We look for a crystal among 10 crystals of space group Amm2 whose effective electron mass is 1.7 mₑ, to within 0.1 mₑ. Each candidate is calculated separately with PBEsol, using the unnamed plane-wave code. The table below lists the minimum direct gap of each candidate, known from earlier calculations.

```
candidate   minimum direct gap (eV)
Ba2TiPbO6                     1.338
ZrHfPb2O6                     2.824
In4SiSnO10                    1.538
MgTiGeO5                      2.921
ScPb2SbO6                     1.137
MgZnCd2Te4                    0.964
ScVPb2O6                      2.231
Sr2NbBiO6                     3.383
BaSn2PbO6                     1.750
NbPb2BiO6                     1.768
```

For crystals of space group Amm2, earlier results indicate that the effective electron mass is mostly larger when the minimum direct gap is larger. The next candidate is chosen with this in mind. The first candidate is ScPb2SbO6. Its effective electron mass comes out as 0.5 mₑ. The value falls short of the target. A candidate with a larger minimum direct gap is ZrHfPb2O6 (2.824 eV), and its result is 0.3 mₑ. The result for ZrHfPb2O6 moved away from the target, against the rule of thumb. So the minimum direct gap is not all that counts. We continue the search. We are below the target and go to a larger minimum direct gap: the calculation for Sr2NbBiO6, with a minimum direct gap of 3.383 eV, yields 1.7 mₑ. The search is complete: this is the crystal we were after, found after three runs.